In this example, runs with PET-MAD-S 1.6 in UPET 0.3.1 are made at different settings of biaxial strain in the (0001) plane until the density of Zn2CdS3 (P3m1) lies within 0.010 g/cm³ of 4.502 g/cm³. The admissible settings are -2.4, -1.2, 0, +1.2 and +2.4 %, and no values between them are computed.

A first calculation at 0 % gives 4.387 g/cm³. The value so far is too low. Since stretching a crystal usually lowers its density, the next setting is -1.2 %, which gives 4.458 g/cm³. The last two results, joined by a straight line, meet the target at about -1.9 %. At -2.4 %, the available setting closest to this, the result is 4.530 g/cm³. The search ends without a match. Between the neighbouring settings -2.4 % and -1.2 % the result passes the target of 4.502 g/cm³, yet both results lie outside the tolerance. -2.4 % comes closest, at 4.530 g/cm³. Linear interpolation puts the target at about -1.9 %.